We ask at which pressure the density of SrWO4 (I4_1/a) reaches 7.2 g/cm³, within 0.1 g/cm³, and answer with PBEsol calculations in GPAW 26.7.0. Runs are available at 0, 2.5, 5, 7.5 and 10 GPa and at no other setting.

A first calculation at 0 GPa gives 6.4 g/cm³. With the value too low, the study turns to the side that the physics favours, because pressure raises the density. It runs 2.5 GPa and obtains 6.7 g/cm³.

The linear estimate from the last two runs points to about 6.7 GPa, so we run at 7.5 GPa, the closest available setting. It yields 7.0 g/cm³. The last two runs define a straight line that hits the target at about 10.8 GPa. We calculate at the nearest available setting, 10 GPa, which gives 7.2 g/cm³. The value is close enough to the target, so the search concludes after four runs.